# A search of crystals of space group Amm2 for a specified effective electron mass

Which of 12 crystals of space group Amm2 has an effective electron mass of 0.60 mₑ, within 0.02 mₑ? We calculated the effective electron mass with PBE in VASP 6.6.1, one candidate at a time. For each candidate, the band gap is already available from earlier calculations and is given in the table below.

<table>
<tr><th>candidate</th><th>band gap (eV)</th></tr>
<tr><td>Mg2ZnCdO4</td><td>1.502</td></tr>
<tr><td>Mg2ZnHgO4</td><td>0.680</td></tr>
<tr><td>Zr3HfSe8</td><td>0.389</td></tr>
<tr><td>Ba3ZrTiSnO9</td><td>2.555</td></tr>
<tr><td>ZnBe3O4</td><td>3.536</td></tr>
<tr><td>KMgZn3AsO3</td><td>0.440</td></tr>
<tr><td>Zr2SnPb3O9</td><td>2.775</td></tr>
<tr><td>Al4Sb3P</td><td>0.322</td></tr>
<tr><td>Zn3CdTe4</td><td>0.788</td></tr>
<tr><td>ZrHfGe2O6</td><td>2.524</td></tr>
<tr><td>Al4AsP3</td><td>1.349</td></tr>
<tr><td>Sr2HfPbO6</td><td>0.655</td></tr>
</table>

Among crystals of space group Amm2, a larger band gap has mostly been found together with a larger effective electron mass in earlier results, and the selection of candidates was guided accordingly.

1. The search started with Ba3ZrTiSnO9, whose effective electron mass comes out as 1.94 mₑ.
2. To lower the result, we selected a crystal with a smaller band gap: Al4Sb3P, at 0.322 eV. Its calculation yields 0.13 mₑ.
3. A straight line through the two most recent results meets the target at a band gap near 0.902 eV. The nearest remaining candidate, Zn3CdTe4 with 0.788 eV, gives 0.07 mₑ.
4. The value for Zn3CdTe4 departs further from the target, against the expected trend, so the band gap evidently does not determine the outcome alone. Since the result is too low, Mg2ZnCdO4, whose band gap is larger at 1.502 eV, was calculated next, giving 0.26 mₑ.
5. As the result falls short of the target, we turned to a crystal with a larger band gap, namely ZrHfGe2O6 (2.524 eV), which yields 0.59 mₑ.

With the tolerance met, this crystal is identified as the one sought.